# Screening of crystals that contain silicon for a chosen value of the longitudinal speed of sound

Among 13 crystals that contain silicon, I look for a longitudinal speed of sound of 5.09 km/s within 0.10 km/s. Each candidate is calculated in turn with PET-MAD-S 1.6 in UPET. The volume per atom of each candidate is known from earlier calculations and is listed in the table below.

\begin{tabular}{lr}
\hline
candidate & volume per atom (Å³) \\
\hline
NbSiC2 (R3m) & 12.2 \\
WMoSi4 (Cmmm) & 13.3 \\
Ti3NbSi4 (Pmmm) & 14.8 \\
SrAgSi3 (I4mm) & 19.7 \\
Si5Sn7 (C2) & 28.4 \\
Nb6SiC2N3 (Amm2) & 12.1 \\
TaSi2Ge2PbC2 (P2) & 18.1 \\
CdSiAs2 (R3m) & 25.0 \\
TaVSi2 (Pmmm) & 14.2 \\
Ti4AlSiN2 (P-6m2) & 12.8 \\
Y2Re4SiGeC2 (Amm2) & 15.7 \\
InSi2SbO8 (I-4m2) & 10.7 \\
HfSiGe (Fdd2) & 16.8 \\
\hline
\end{tabular}

Earlier results for crystals that contain silicon show that those with a larger volume per atom mostly have a lower longitudinal speed of sound. I use this trend to guide the choice of the next candidate. A first calculation for Ti3NbSi4 yields 6.57 km/s. Too high. A crystal with a larger volume per atom comes next, namely SrAgSi3 at 19.7 Å³, which gives 4.92 km/s. From a linear estimate based on the last two results, I expect the target near a volume per atom of 19.2 Å³. The nearest remaining candidate is TaSi2Ge2PbC2, at 18.1 Å³, which yields 4.61 km/s. The result for TaSi2Ge2PbC2 moved away from the target, against the rule of thumb, so the volume per atom is not all that matters. With the result below the target, I move to HfSiGe, whose volume per atom of 16.8 Å³ is smaller. The calculation gives 4.98 km/s. Following a straight line through the last two results, the target should lie near a volume per atom of 16.4 Å³. The closest remaining candidate, Y2Re4SiGeC2 at 15.7 Å³, gives 5.08 km/s. The value agrees with 5.09 km/s within the tolerance, so this crystal is the answer to the search.